### A crystal with the wanted longitudinal speed of sound among crystals of space group I4/mmm

This entry follows a search through 12 crystals of space group I4/mmm for a longitudinal speed of sound of 5.6 km/s, within 0.1 km/s. Each candidate is calculated in turn with PBEsol, using the unnamed plane-wave code. The table below lists the mean nearest-neighbour distance of each candidate, as found in earlier calculations.

```
candidate  mean nearest-neighbour distance (Å)
ThAl8Cu4                                  2.63
TiMo2                                     2.68
Hf4TiN5                                   2.19
CsK3I2Cl2                                 3.38
YSc2InAs4                                 2.79
TaNb2                                     2.83
NiCu2Pt                                   2.57
Y3InN4                                    2.39
YSc2GaN4                                  2.17
NbSi2                                     2.67
Pd3Mo                                     2.71
TaPd3                                     2.74
```

In earlier results for crystals of space group I4/mmm, the ones with a larger mean nearest-neighbour distance have mostly had a lower longitudinal speed of sound. We use this to pick the next candidate. First up is TiMo2. Its longitudinal speed of sound comes out at 6.2 km/s. Too high. We move to a larger mean nearest-neighbour distance and try YSc2InAs4 (2.79 Å), which gives 4.9 km/s. A straight line through the last two results puts the target at a mean nearest-neighbour distance of about 2.73 Å. Of the crystals left, TaPd3 comes nearest (2.74 Å) and gives 5.2 km/s. Too low. We move to a smaller mean nearest-neighbour distance and try Pd3Mo (2.71 Å), which gives 5.7 km/s. That matches the target of 5.6 km/s, so the search ends here.